## Reaching a target mean nearest-neighbour distance in Zn4TeSeS2 (P3m1) by adjusting the strain along [0001] under uniaxial stress

Using PBEsol in GPAW, we look for the strain along [0001] under uniaxial stress that brings the mean nearest-neighbour distance of Zn4TeSeS2 (P3m1) to 2.413 Å, with a tolerance of 0.002 Å. The available settings are limited to 0, +1.5, +3 and +4.5 %.

Our first try is at 0 %, which gives 2.383 Å. Our current value is too low, and stretching a crystal usually moves its atoms apart. The search therefore moves to +1.5 %, which gives 2.395 Å. The last step went the right way but not far enough, so we go on to +3 %. It gives 2.408 Å. The change helped but fell short, so we continue in the same direction to +4.5 %, which yields 2.420 Å. The search ends without a match. The target of 2.413 Å falls between the results of the neighbouring settings +3 % and +4.5 %, yet both miss it by more than the tolerance. Of the two, +3 % comes closest with 2.408 Å. Drawing a straight line between them puts the target at about +3.6 %.